Matching a desired density across crystals of space group R3m

The aim is to identify one of 15 crystals of space group R3m with a density of 3.79 g/cm³, accurate to 0.10 g/cm³, and PET-MAD-S 1.6 calculations in UPET 0.3.1 are carried out candidate by candidate.

The following table records the mean atomic mass, already known for every candidate.

```
candidate    mean atomic mass (u)
MgRuP2                       46.8
Mg3Cd5SeS7                   58.6
MgZn3HgTe5                  105.9
Zn3PbTe2Se2                 102.1
AlGa2In2Sb5                 100.5
AlInCdO4                     45.5
Ga7Sb2As4P                   75.9
Al2Ga2InSb5                  91.7
B7P3N4                       16.0
Sn3Pb4Se2S5                 107.4
Al5AsP4                      33.4
ZnPtAs2                     102.6
Ga3AlN4                      36.5
Al3GaSb4                     79.7
Zn5Te2S3                     67.8
```

Earlier results for crystals of space group R3m point to a common trend: where the mean atomic mass is higher, the density is mostly higher as well. This relation guided the choice of candidates.

Beginning with Al5AsP4, one obtains a density of 2.64 g/cm³. Too low a result leads next to Mg3Cd5SeS7, whose mean atomic mass of 58.6 u is higher, and the calculation gives 3.93 g/cm³. On a linear estimate from the two latest results, the target corresponds to a mean atomic mass of roughly 55.9 u, so MgRuP2 (46.8 u), the closest of those left, is calculated next and yields 3.81 g/cm³. As this result meets the target within the tolerance, this crystal is the one being looked for, and the search was complete after three runs.